# Finding the thickness of a film with (11-20) faces that gives MgZnHgTe3 (P3m1) the wanted band gap

To find at which thickness of a film with (11-20) faces the band gap of MgZnHgTe3 (P3m1) comes to 1.25 eV, within 0.04 eV, we ran calculations with PBEsol in the unnamed plane-wave code. Only the settings 4.5, 6.7, 9 and 11.2 Å can be used for the calculations.

We start at 4.5 Å, which gives 2.06 eV. The starting setting sat at the edge of what is available, and the value it produced is too high. That leaves only settings on one side. Running 9 Å next gives 1.42 eV. The direction was right, but the step was not large enough. A run further on, at 11.2 Å, gives 1.25 eV. This is within the tolerance, so the search ends here after three runs.